Which of the crystals of three elements meets a set longitudinal speed of sound

Among 11 crystals of three elements, we look for a longitudinal speed of sound of 5.486 km/s within 0.100 km/s. Candidates are run one after another with PET-OMAD-S in UPET.

Below, every candidate appears with its known mean atomic mass.

```json
[
  {"candidate": "MgCdTe2", "structure": "Cm", "mean atomic mass (u)": 98.0},
  {"candidate": "Ta5NbC6", "structure": "C2/m", "mean atomic mass (u)": 89.1},
  {"candidate": "Mg4GaSb", "structure": "R-3m", "mean atomic mass (u)": 48.1},
  {"candidate": "Al4Sb3As", "structure": "P3m1", "mean atomic mass (u)": 68.5},
  {"candidate": "Mg4SnN4", "structure": "P-43m", "mean atomic mass (u)": 30.2},
  {"candidate": "Sc4InN5", "structure": "R-3m", "mean atomic mass (u)": 36.5},
  {"candidate": "KSbO3", "structure": "R-3", "mean atomic mass (u)": 41.8},
  {"candidate": "Ti3InN4", "structure": "Pm-3m", "mean atomic mass (u)": 39.3},
  {"candidate": "InAlN2", "structure": "R-3m", "mean atomic mass (u)": 42.5},
  {"candidate": "TaNbC2", "structure": "R-3m", "mean atomic mass (u)": 74.5},
  {"candidate": "NiCuSn", "structure": "I4/mmm", "mean atomic mass (u)": 80.3}
]
```

Among crystals of three elements, a higher mean atomic mass has mostly gone with a lower longitudinal speed of sound in earlier results, and the search uses this as a guide.

Starting from MgCdTe2, the calculated longitudinal speed of sound is 3.326 km/s. Since the result falls short, the next pick has a lower mean atomic mass: Al4Sb3As at 68.5 u, yielding 4.744 km/s. The linear estimate from the last two results is a mean atomic mass of about 53.1 u. Mg4GaSb, with 48.1 u, is nearest among those left and gives 4.921 km/s. With the result too low, we turn to Ti3InN4, which has a lower mean atomic mass (39.3 u). Result: 8.216 km/s. A linear estimate based on the last two results gives a mean atomic mass of about 46.6 u. Of the remaining crystals, InAlN2 is closest at 42.5 u, and its result is 7.434 km/s. The search ends without a match. Going by the results so far and the rule that guided the search, the wanted crystal should have a mean atomic mass between 42.5 u and 48.1 u, but none of the untried candidates falls in that range. The closest result came from Mg4GaSb, at 4.921 km/s.